Finding the strain along [1-100] under uniaxial stress at which Cu3Sn (P6_3/mmc) reaches a given density

The aim was to find the strain along [1-100] under uniaxial stress at which the density of Cu3Sn (P6_3/mmc) reached 9.054 g/cm³, within 0.005 g/cm³. Calculations with r2SCAN in the unnamed plane-wave code were used to answer this. Only the settings -1.5, 0, +1.5 and +3 % were available for the runs.

The search began at 0 %, which gave 9.129 g/cm³.

At this point the result was too high. It is known that stretching a crystal usually lowers its density. The search therefore moved to +3 %, which gave 9.051 g/cm³. The result lay close enough to the target of 9.054 g/cm³, so the search stopped here.